Goal: find, among 11 crystals with the half-Heusler structure, one with a bulk modulus of 167.08 GPa (±5.00 GPa). Each candidate is calculated in turn with vdW-DF-cx in SIESTA 5.4.2. The formation energy of every candidate is already known from previous calculations:

```
candidate  formation energy (eV/atom)
HfPtSi                        −0.9998
CaMgGe                        −0.5568
ScPdP                         −1.0693
LiTlGe                        −0.0796
LiMgSb                        −0.3743
ScPdAs                        −1.0475
HfNiSi                        −0.8215
HfNiGe                        −0.7553
SrMgGe                        −0.5127
BaMgGe                        −0.4442
LiMgAl                         0.2384
```

Earlier results for crystals with the half-Heusler structure show that a higher formation energy mostly goes with a lower bulk modulus, which guides the choice here. First up: LiMgAl, giving 30.09 GPa. Too low. A lower formation energy should help, so the next candidate is HfNiSi, with a formation energy of −0.8215 eV/atom. It gives 165.39 GPa. So this one matches 167.08 GPa, and the search ends here.